Search among crystals that contain hafnium for a wanted formation energy

The task was to find which of 10 crystals that contain hafnium had a formation energy of -1.46 eV/atom, within 0.10 eV/atom. The formation energy was calculated with PBEsol in SIESTA 5.4.2 for one candidate at a time. The mean atomic mass of each candidate was already known and is listed below.

```
candidate   structure  mean atomic mass (u)
Sr2ZrHfO6      P4/mmm                    54
Zr3HfCr2N6      P-62m                    53
HfTaNb2N4       P-6m2                    75
KCaHfNbO6       F-43m                    45
HfW3O8           P2/m                    72
HfTi7N4          Imm2                    47
HfPtSi           Pnma                   134
Hf2V2Si3Ge         Pm                    77
Hf2SiGeO8         I-4                    49
ZrHfCo4Ni4       Cmmm                    74
```

The choice of the next candidate followed earlier results for crystals that contain hafnium, in which a higher mean atomic mass was mostly accompanied by a higher formation energy.

First, Hf2V2Si3Ge was calculated, giving a formation energy of -0.56 eV/atom. Since the value was too high, the next candidate had a lower mean atomic mass. This was Zr3HfCr2N6, with a mean atomic mass of 53 u, and it gave -1.52 eV/atom. This was the crystal in question, found after two runs.